Which of the crystals of three elements has the required formation energy

The task is to find a crystal with a formation energy of -2.006 eV/atom, within 0.090 eV/atom, among 12 crystals of three elements. The formation energy of each candidate is computed separately with PW91 in SIESTA. Values of mean nearest-neighbour distance for the candidates, known from earlier calculations, are given in the table.

```
candidate  structure  mean nearest-neighbour distance (Å)
Ge8Se5S3        C2/m                                 2.79
GeSn3O8         Pmmm                                 2.04
MgZn2N2        P-3m1                                 2.11
SrSi2Pb2       P-3m1                                 2.98
LaScO3          R-3c                                 2.16
Mg4CdS5          R3m                                 2.49
AlCu2Ag         P3m1                                 2.56
HgPdP4            Pc                                 2.32
Zn3CdO4           Cm                                 2.02
SnSiO4      I4_1/amd                                 1.74
Na3CuCl4       P-43m                                 2.49
Si3SnO8           C2                                 1.68
```

The choice is guided by a trend seen in earlier results for crystals of three elements: a larger mean nearest-neighbour distance mostly comes with a higher formation energy.

Start with AlCu2Ag. The result is -0.079 eV/atom. This result is too high. A crystal with a smaller mean nearest-neighbour distance is tried next. That is SnSiO4, with a mean nearest-neighbour distance of 1.74 Å. It gives -2.042 eV/atom. The result meets the target of -2.006 eV/atom, so this is the crystal that was looked for.